**Finding a crystal among crystals that contain tin that has the wanted minimum direct gap**

This entry follows a search through 8 crystals that contain tin for a minimum direct gap of 1.31 eV, within 0.10 eV. Each candidate is calculated in turn with r2SCAN+D3(BJ), using the unnamed code. The formation energy of every candidate is already known from earlier calculations:

```
candidate	formation energy (eV/atom)
KSn2BiO6 (C2/m)	-1.57
PtSnSe4 (P3m1)	-0.43
Sr2SnO4 (Cmce)	-2.71
SnSeS (P3m1)	-0.51
Zn2SiSnO6 (R3)	-2.05
Sn3Se5S (Cm)	-0.46
MgSnO3 (R-3)	-2.37
CdSnO2 (P4mm)	-1.14
```

In earlier results for crystals that contain tin, the ones with a higher formation energy have mostly had a smaller minimum direct gap. We use this to pick the next candidate.

1. The search begins with KSn2BiO6, at 2.51 eV.
2. Too high. We move to a higher formation energy and try SnSeS (-0.51 eV/atom), which gives 1.79 eV.
3. The result is above the target, so the next candidate should have a higher formation energy. PtSnSe4, with -0.43 eV/atom, comes out at 1.28 eV.

That matches the target of 1.31 eV, so the search ends here.